Screening crystals that contain nickel for a target phonon-limited resistivity at 300 K

Worked exercise: from a list of 9 crystals that contain nickel, identify one with a phonon-limited resistivity at 300 K of 16.3 μΩ cm, give or take 0.6 μΩ cm. The calculations use PBEsol in the unnamed code and are done one by one. We begin with the Drude plasma energy of each candidate, known from previous calculations and set out below.

```
candidate,structure,Drude plasma energy (eV)
Ni2Pt2SiGe,P4mm,3.5
ZnNiSb,half-Heusler,6.7
SrNiGe3,I4mm,4.8
NiRu,R-3m,7.6
NiW2B2,Immm,3.5
TiAl3Ni2,P4/mmm,4.3
AlNi2Cu,P4/mmm,3.9
In2Ni3Au,P6/mmm,5.0
Sr2NiCuSb2,P-6m2,3.2
```

Earlier results for crystals that contain nickel show that those with a higher Drude plasma energy mostly have a lower phonon-limited resistivity at 300 K. We use this to guide the choice.

1. The first candidate is NiW2B2, whose phonon-limited resistivity at 300 K comes out at 24.1 μΩ cm.
2. To bring the value down, we move to SrNiGe3, whose Drude plasma energy of 4.8 eV is higher. Its result is 17.9 μΩ cm.
3. From a linear estimate, a Drude plasma energy of about 5.1 eV should hit the target. Of the remaining crystals, In2Ni3Au is closest at 5.0 eV, and its result is 16.5 μΩ cm.

So this is the crystal we were seeking, and no further candidates need be examined.